For Zn5Se2S3 (R3m), the pressure is varied until the lattice parameter c reaches 46.8747 Å within 0.0300 Å. All runs use PET-OMAD-S in UPET 0.3.1. Runs are available only at the following settings: 0, 1, 2 and 3 GPa.

The search starts at 0 GPa, where the result is 47.4744 Å. The result is too high, and because pressure usually shortens the lattice parameters, the search moves to 2 GPa. This run gives 47.0606 Å. A straight line through the last two runs reaches the target at about 2.9 GPa. The nearest available setting is 3 GPa, which gives 46.8706 Å. The target is met at 3 GPa, with 46.8706 Å. This took three runs.